Using GLLB-SC in GPAW 26.7.0, the minimum direct gap is calculated for one candidate after another, in order to find which of 9 crystals that contain fluorine reaches 11.035 eV within 0.300 eV. The structures entering these calculations were taken from an earlier relaxation with PBEsol. Already known for all candidates is the mean atomic mass, listed in the table below.

| candidate | structure | mean atomic mass (u) |
|---|---|---|
| CdF2 | P3_121 | 50 |
| PbF2 | fluorite | 82 |
| Mg3ZnF8 | Cmmm | 24 |
| Ba2YTaF12 | C222 | 48 |
| CsBe2BO3F2 | R32 | 28 |
| Cs2SiF6 | Fm-3m | 45 |
| LiF | rock salt | 13 |
| SrBrF | P4/nmm | 62 |
| K2GaAgF6 | Fm-3m | 37 |

The choice is guided by earlier results for crystals that contain fluorine: where the mean atomic mass is higher, the minimum direct gap mostly takes a smaller value.

The first candidate is SrBrF, whose minimum direct gap comes out as 8.691 eV. The value is too low. Taking Ba2YTaF12 next, whose mean atomic mass is 48 u and thus lower, gives 8.300 eV. The value for Ba2YTaF12 departs from the target, contrary to expectation from the mean atomic mass. Other factors evidently play a part. The search proceeds. To raise the result, the search moves to a lower mean atomic mass: CsBe2BO3F2, with 28 u, gives 10.882 eV. As this agrees with the target value of 11.035 eV within the tolerance, this crystal is the one sought.